We determine the thickness of a film with (100) faces at which the mean nearest-neighbour distance of GaAlN2 (Pca2_1) reaches 1.827 Å, within 0.003 Å, using MACE-MPA-0 calculations in MACE 0.3.16. Calculations are available only at 5.4, 8.2, 10.9 and 13.6 Å.

The first run, at 8.2 Å, gives 1.853 Å.

This is above the target, and a single run does not show which way to move, so a second run is made at 10.9 Å. It gives 1.868 Å.

The last step moved in the wrong direction, so the next run is at 5.4 Å, on the other side. It gives 1.825 Å.

This result lies within the tolerance, which ends the search after three runs.

The table below lists every run described above, in chronological order.

| thickness (Å) | mean nearest-neighbour distance (Å) |
|---|---|
| 8.2 | 1.853 |
| 10.9 | 1.868 |
| 5.4 | 1.825 |